Among 8 crystals of space group P-62m that contain phosphorus, one with a Young's modulus of 108.3 GPa, within 2.0 GPa, is sought. Calculations use PBEsol in VASP, one candidate per run.

For each candidate, mean nearest-neighbour distance is already available from earlier calculations:

| candidate | mean nearest-neighbour distance (Å) |
|---|---|
| BaNaP | 3.10 |
| CaCuP | 2.63 |
| CaLiP | 2.74 |
| Ca3Ag3As2P | 2.78 |
| NaCaP | 2.88 |
| SrP | 2.67 |
| LiRuP | 2.37 |
| NaSrP | 2.99 |

Within crystals of space group P-62m that contain phosphorus, earlier results link a larger mean nearest-neighbour distance to a lower Young's modulus in most cases. The selection relies on this.

First run: BaNaP, giving 59.0 GPa. The last value is too low. Moving to a smaller mean nearest-neighbour distance, the next candidate is Ca3Ag3As2P, with 2.78 Å. It gives 109.3 GPa. This crystal is the one sought. The search is complete.